Search among crystals that contain lithium for a specified longitudinal speed of sound

Which of 12 crystals that contain lithium has a longitudinal speed of sound of 4.737 km/s, to within 0.100 km/s? Candidates are calculated one after another with PET-OMat-S in UPET.

The mean atomic mass of each candidate is already known and is listed below.

| candidate | structure | mean atomic mass (u) |
|---|---|---|
| LiNiP | Pnma | 32 |
| Li2TiAl | Heusler | 22 |
| Li4NiPdAs4 | C2/m | 49 |
| Li4Zn4As3P | P-43m | 45 |
| KLi6Sc | R-3m | 16 |
| LiMgPtSn | F-43m | 86 |
| LiMnAs | P4/nmm | 46 |
| Li6CoSn2 | P-62m | 38 |
| Li2VO3 | Cc | 19 |
| Li2MnCo3O8 | R3m | 27 |
| LiMgSb | half-Heusler | 51 |
| LiAuI2 | R3m | 114 |

Previous results for crystals that contain lithium suggest that the longitudinal speed of sound is mostly lower when the mean atomic mass is higher, and the candidates are chosen accordingly. Calculated first, Li2MnCo3O8 gives a longitudinal speed of sound of 6.484 km/s. Too high, so LiMgSb is tried next, with a higher mean atomic mass of 51 u. Its result is 4.116 km/s. From the last two results, a linear estimate suggests a mean atomic mass of about 45 u. The nearest candidate still available is Li4Zn4As3P, with a mean atomic mass of 45 u. It returns 5.473 km/s. Linear estimation from the two latest results points to a mean atomic mass near 48 u. The remaining candidate closest to this is Li4NiPdAs4 (49 u), for which the result is 4.030 km/s. With the value too low, LiMnAs is chosen next for its lower mean atomic mass of 46 u. The calculation returns 4.681 km/s. The deviation from the target is within the tolerance, which identifies this crystal as the one sought.